The aim is to find, among 9 crystals that contain bismuth, one with a mean nearest-neighbour distance of 2.425 Å, within 0.020 Å. We calculate the mean nearest-neighbour distance for one candidate at a time with PBE+U in SIESTA 5.4.2. The candidates and their known values of mean atomic mass are listed below.

```
candidate,mean atomic mass (u)
K2TaBiO6 (Fm-3m),56.4
LuV2BiO8 (I-4),51.2
Cs2CuBiF6 (P4/mmm),65.2
VCdBiO6 (P-1),52.0
Cs2NaBiF6 (Fm-3m),61.2
V4AgBiO12 (P-1),39.6
BiVO4 (I4_1/a),54.0
BiVO4 (I4_1/amd),54.0
Li2NbBiO6 (R-3),41.2
```

The choice is guided by earlier results for crystals that contain bismuth, where the mean nearest-neighbour distance is mostly larger when the mean atomic mass is higher.

The search begins with LuV2BiO8, at 1.861 Å.

Too low. We move to a higher mean atomic mass and try Cs2CuBiF6 (65.2 u), which gives 2.424 Å.

That matches the target of 2.425 Å, so the search ends here.